## Finding the biaxial strain in the (0001) plane that gives AlAuO2 (P6_3/mmc) a chosen band gap

For AlAuO2 (P6_3/mmc) I look for the biaxial strain in the (0001) plane at which the band gap comes to 1.64 eV, within 0.01 eV, using HSE06@PBE calculations in GPAW. These values rest on structures that had already been relaxed, using PBEsol rather than the present method. Runs are possible at -1, -0.5, 0, +0.5 and +1 %, and at no other settings.

I begin at 0 %, which gives 1.57 eV. So far the result is too low, but one point alone does not show the direction. At −1 % I obtain 1.50 eV. Drawing a straight line through the last two results, I expect the target near +1.00 %. I take the closest available setting, +1 %, and get 1.64 eV. The result lies within the tolerance of the target, so I am done after three runs.